The task is to find which of 11 crystals of space group C2/c that contain sulfur has a mean nearest-neighbour distance of 2.4988 Å, within 0.0300 Å. The mean nearest-neighbour distance is calculated for one candidate at a time, with MACE-MPA-0 in MACE. The mean atomic mass of every candidate is already known. It is listed below.

```
candidate  mean atomic mass (u)
RbFeS2                    51.36
NaMgAlS3                  28.41
KSbS2                     56.24
CsGaS2                    66.69
Pb2TeS5                   87.79
LiSbS2                    48.21
SnPb2TeS2                120.80
AgSbS2                    73.44
NiH2SO5                   19.20
LaNbS4                    60.01
La2SO6                    45.10
```

Earlier results for crystals of space group C2/c that contain sulfur show a trend. Those with a higher mean atomic mass mostly have a larger mean nearest-neighbour distance. This guides the choice. The rule applies only to crystals of space group C2/c that contain sulfur.

1. The search starts with La2SO6. The result is 1.8939 Å.
2. That is too low. The next candidate has a higher mean atomic mass. It is Pb2TeS5, with a mean atomic mass of 87.79 u. It gives 2.5744 Å.
3. The last two results define a straight line. It reaches the target at a mean atomic mass of roughly 83.05 u. AgSbS2, at 73.44 u, is the nearest remaining crystal. It yields 2.4847 Å.

This crystal is the one sought. The search ends.